Calculations with PBEsol in VASP 6.6.1 determine at which strain along [010] under uniaxial stress the density of SiO2 (Pna2_1) reaches 2.13 g/cm³ within 0.01 g/cm³. Runs exist for 0, +1.2, +2.4 and +3.6 % and for no other setting.

We start at 0 %, which gives 2.19 g/cm³. As stretching a crystal usually lowers its density and the result so far is too high, the search moves to +2.4 %, giving 2.13 g/cm³. The result matches the target of 2.13 g/cm³ within tolerance, and no further runs are needed.